Which of 9 crystals of space group Amm2 had a band gap of 2.67 eV, within 0.08 eV? We calculated one candidate after another with HSE06 in VASP. The structures had been relaxed beforehand with rev-vdW-DF2.

Below is the mean atomic mass of each candidate, which was known before the search.

```
candidate  mean atomic mass (u)
Co2BrCl5                   46.9
VSn2SbO6                   50.6
NbSn2SbO6                  54.8
TaSn2SbO6                  63.6
SnPbTeS                   121.4
CdPbSeS                   107.7
CdSnTeS                    97.7
HgSnTeS                   119.7
Te3Se4O5                   64.9
```

We relied on a trend seen earlier for crystals of space group Amm2, where those with a higher mean atomic mass mostly had a smaller band gap.

The first candidate was VSn2SbO6, with a band gap of 1.86 eV.

The result was below the target, so Co2BrCl5 came next, at a lower mean atomic mass of 46.9 u. It gave 2.66 eV.

After two runs, Co2BrCl5 gave 2.66 eV and met the target.